I wanted to find the biaxial strain in the (001) plane at which TiO2 (Pbca) has a volume per atom of 10.972 Å³ (tolerance 0.010 Å³), so I ran the chgnet package with CHGNet 0.3.0 at several settings. I can't choose the setting freely. The runs can be done at -1.5, -0.75, 0, +0.75 and +1.5 % and at no other values.

The first calculation was at 0 %. It came out at 11.046 Å³. The value so far was too high. Since stretching a crystal usually gives it more volume, I knew which side to go to, and the next run at -0.75 % gave 10.978 Å³. Close enough to the target, so I stopped here.